Here we search 9 crystals that contain lutetium for one with a band gap of 0.4 eV, accepting a deviation of 0.1 eV. The calculations, made one candidate at a time, use PBE in VASP 6.6.1. For each candidate, the mean nearest-neighbour distance is known from earlier calculations and is shown below.

```
candidate,mean nearest-neighbour distance (Å)
LuYV2O8 (I-4m2),1.82
LuAlBi2O6 (R3),2.02
Lu2ZrS2N2 (P-6m2),2.43
Lu2Ga3In3 (Pmm2),3.03
Lu3C2I (P-3m1),2.55
LuMg2B6 (Cmmm),2.03
Lu3NbO7 (Cmcm),2.07
LuScAl2O6 (P4/mmm),1.98
LuNi4Sn (F-43m),2.62
```

Earlier results for crystals that contain lutetium show that those with a larger mean nearest-neighbour distance mostly have a smaller band gap. We use this trend to guide our choice.

A first calculation is made for LuYV2O8. The result is 2.8 eV.

Since the value is too high, the next candidate should have a larger mean nearest-neighbour distance. We take Lu3C2I (2.55 Å) and find 0.4 eV.

With this result we have found the crystal we were looking for, and no further candidates need to be examined.